Calculations with PBEsol in VASP are used to track down the pressure at which the entropy at 298 K of Ag (fcc) comes to 38.8 J/(K·mol of atoms), allowing a margin of 0.2 J/(K·mol of atoms). Because runs can only be performed at 0, 3, 6 and 9 GPa, the question comes down to choosing among these settings.

To begin with, a run at 0 GPa gives 41.3 J/(K·mol of atoms). The search began at the edge of the range, where the result turned out too high. That narrowed the options to settings on one side only, and the following run, with 6 GPa, gives 38.8 J/(K·mol of atoms). The result sits close enough to the target to count as a hit, and the search finishes after two runs.